### Finding a set surface energy among films with (001) faces

Which of 13 films with (001) faces has a surface energy of 2.03 J/m², within 0.06 J/m²? Runs with rigid-ion Morse in LAMMPS test one candidate at a time.

Known values of mean nearest-neighbour distance from earlier calculations are given in the table for each candidate.

```
candidate     crystal structure    film  mean nearest-neighbour distance (Å)
MgZn2O3(001)               Immm   9.0 Å                               2.0344
ZrO2(001)              P4_2/mnm   4.8 Å                               2.0211
ZnSnO3(001)                C2/m   5.9 Å                               1.9545
SrO(001)              rock salt  10.4 Å                               2.5727
GeSnO4(001)              P2_1/c   7.5 Å                               1.8427
CaO(001)              rock salt  11.9 Å                               2.3871
Mg2ZnO3(001)               C2/m   5.7 Å                               1.9915
Sc2SnO5(001)               Cmcm  10.4 Å                               2.0065
BaO(001)              rock salt  11.0 Å                               2.7506
LiAlO2(001)            P4_12_12  14.1 Å                               1.7563
MgTiO3(001)                C2/m  11.8 Å                               1.8859
MgSiO3(001)                Pnma   7.2 Å                               1.7988
SrSnO3(001)                Pnma   8.6 Å                               2.0979
```

Earlier data on films with (001) faces: mean nearest-neighbour distance and surface energy mostly move in opposite directions. So a larger mean nearest-neighbour distance points to a lower surface energy. This guides the selection.

The first candidate, ZrO2(001), gives 3.09 J/m². Too high. So the next candidate has a larger mean nearest-neighbour distance. This is CaO(001), at 2.3871 Å. Result: 0.81 J/m². A straight line through the last two results puts the target at a mean nearest-neighbour distance of about 2.1913 Å. Of the candidates left, SrSnO3(001) comes nearest with 2.0979 Å, and it gives 1.70 J/m². Below the target. Next candidate: MgZn2O3(001), with a smaller mean nearest-neighbour distance of 2.0344 Å. Result: 1.98 J/m². This crystal is the one sought. The search ends.